At which biaxial strain in the (001) plane does the minimum direct gap of MgGeO3 (Pnma) reach 3.902 eV, within 0.010 eV? This is determined here through LAK calculations in VASP 6.6.1. Prior to these calculations, all structures were relaxed using PBEsol. The admissible settings are limited to -0.5, 0, +0.5 and +1 %.

A first calculation is made at +0.5 %, with the result 3.982 eV. Being too high, the result calls for a second run to establish the direction. At +1 %, the value is 3.905 eV. This meets the target within the tolerance. The search concludes after two runs.